To find the pressure at which Mn3CdTe4 (P-3m1) has a maximum atomic spin moment of 3.94 μB (within 0.02 μB), I did a series of optB86b-vdW runs with VASP. The calculations can only be run at 0, 1.5, 3, 4.5 and 6 GPa.

A first calculation at 0 GPa came out at 4.01 μB.
The first run used a setting at one end of the range, and its result was too high. That leaves only the settings on one side, so I tried 3 GPa next, which gave 3.88 μB.
Fitting a straight line to the last two runs points to about 1.6 GPa. The run at 1.5 GPa, as close to that as the settings allow, gave 3.95 μB.
That falls within the tolerance, so no further runs were needed.